The aim is to find, among 14 crystals that contain lanthanum, a crystal with a maximum zone-centre phonon frequency without LO shift of 104.2 cm⁻¹ within 20.0 cm⁻¹. Candidates are calculated one after another with PBE in VASP.

The table lists the mean nearest-neighbour distance of each candidate, taken from earlier calculations.

<table>
<tr><th>candidate</th><th>mean nearest-neighbour distance (Å)</th></tr>
<tr><td>LaBeSbO (P4/nmm)</td><td>2.47</td></tr>
<tr><td>LaLuAl2O6 (I-42m)</td><td>2.00</td></tr>
<tr><td>LaCuTeO (P4/nmm)</td><td>2.54</td></tr>
<tr><td>LaLu2YO6 (P-3m1)</td><td>2.22</td></tr>
<tr><td>LaLuSO2 (P3m1)</td><td>2.24</td></tr>
<tr><td>La2CdP2Te (P-6m2)</td><td>2.74</td></tr>
<tr><td>LaAu3 (Fm-3m)</td><td>3.09</td></tr>
<tr><td>LaCuSO (P4/nmm)</td><td>2.39</td></tr>
<tr><td>LaSc2N3 (P-3m1)</td><td>2.36</td></tr>
<tr><td>BaLaTiAlO6 (F-43m)</td><td>2.11</td></tr>
<tr><td>LaYAl2O6 (P-3m1)</td><td>1.96</td></tr>
<tr><td>LaIn2N3 (P-3m1)</td><td>2.44</td></tr>
<tr><td>RbKLa2Te4 (C2/m)</td><td>3.35</td></tr>
<tr><td>LaPd3 (Cu3Au type)</td><td>2.99</td></tr>
</table>

The choice here is guided by earlier results for crystals that contain lanthanum: a larger mean nearest-neighbour distance mostly comes with a lower maximum zone-centre phonon frequency without LO shift.

The first candidate is LaPd3, and its maximum zone-centre phonon frequency without LO shift comes out as 146.9 cm⁻¹. The result lies above the target. The next candidate therefore has a larger mean nearest-neighbour distance: LaAu3, at 3.09 Å, which gives 117.7 cm⁻¹. That matches the target of 104.2 cm⁻¹, so this is the crystal that was sought.